To find the biaxial strain in the (001) plane giving AlN (rock salt) a birefringence of 0.04 (tolerance 0.01), a series of PBEsol calculations was carried out in VASP 6.6.1. Runs can be carried out at -3.6, -2.4, -1.2 and 0 %, and nowhere in between.

The initial calculation, at 0 %, returns 0.00. With the first result too low at an end of the range, only one side of the settings was left to try. Setting -2.4 % came next and yielded 0.05. As this is within the tolerance around the target, the search ends.